For NbN (NiAs type), we look for the biaxial strain in the (0001) plane that brings the Fermi velocity to 4.67 ×10⁵ m/s, within 0.02 ×10⁵ m/s. Each run uses PBEsol in VASP 6.6.1. The settings we can actually compute are -2, -1, 0, +1 and +2 %, and that is the full list.

We start at 0 % and get 4.77 ×10⁵ m/s. We need a lower value but can't tell the direction from one run, so we check −1 %. It gives 4.67 ×10⁵ m/s. We now hit 4.67 ×10⁵ m/s within the tolerance, which finishes the search after two runs.